The question is which of 12 crystals that contain tellurium has a band gap of 2.9 eV, within 0.1 eV. We calculate the band gap for one candidate at a time, with HSE06@PBE in GPAW. The calculations used structures that had first been relaxed with PBEsol.

Each candidate is listed below with its mean atomic mass, which is known in advance.

| candidate | structure | mean atomic mass (u) |
|---|---|---|
| Zn2Cd2TeSeS2 | Fmm2 | 78.28 |
| TeSO6 | R-3 | 31.96 |
| ZnTe | P6_3mc | 96.49 |
| NaAlTe2 | I4/mcm | 76.29 |
| ZnCd2TeS2 | Cm | 80.32 |
| ZnCd3TeS3 | R3m | 78.30 |
| Zn3CdTeS3 | P3m1 | 66.54 |
| Pb4Te2SeS | P2/m | 149.38 |
| Ge3SnTe2Se2 | Cm | 93.72 |
| Cd3Te2S | I-4m2 | 104.08 |
| Mg3TeSe2 | I-4m2 | 59.74 |
| LiBiTeSe | Pmn2_1 | 105.62 |

To guide the choice, we rely on a trend seen in earlier results for crystals that contain tellurium: where the mean atomic mass is higher, the band gap is mostly smaller.

Run 1: LiBiTeSe, which gives 1.2 eV. That is too low, so a crystal with a lower mean atomic mass is next: Mg3TeSe2, with a mean atomic mass of 59.74 u. It gives 2.8 eV. This value matches the target of 2.9 eV, so the crystal is the one sought, and we stop here.